I want to know at what biaxial strain in the (110) plane the Fermi velocity of MnFeNiPt (P4mm) comes to 3.30 ×10⁵ m/s, within 0.02 ×10⁵ m/s, and I determine this from PBEsol calculations run in VASP 6.6.1. Only the following settings can be run: -2.4, -1.6, -0.8 and 0 %.

A first calculation at 0 % yields 3.50 ×10⁵ m/s. The first run was at the end of the setting range, and its value was too high. With only one direction left, I moved to -0.8 %, which gave 3.42 ×10⁵ m/s. Since the change went the right way but fell short, the next setting is -2.4 %, further along. Result: 3.19 ×10⁵ m/s. The straight line through the last two results meets the target at about -1.63 %. At -1.6 %, the closest setting, the result is 3.31 ×10⁵ m/s. This is close enough to the target of 3.30 ×10⁵ m/s, and the search ends after four runs.